### Uniaxial stress of HfTi2V2N5 (R-3m) versus strain along [0001] under uniaxial stress: search for a target value

The uniaxial stress of HfTi2V2N5 (R-3m) should reach 4.72 GPa, within 0.50 GPa. The strain along [0001] under uniaxial stress needed for this is found by PET-OMat-S calculations in UPET. Only the settings -1.6, -0.8, +0.8 and +1.6 % are accessible to the calculations.

At -1.6 %, the first run yields -5.08 GPa. The value so far is too low. Since more stretching needs more tensile stress, the next setting is -0.8 %, which gives -2.52 GPa. Fitting a straight line to the last two runs puts the target near +1.46 %. At +1.6 %, the nearest available setting, the result is 4.82 GPa. With 4.82 GPa at +1.6 %, the search ends after three runs.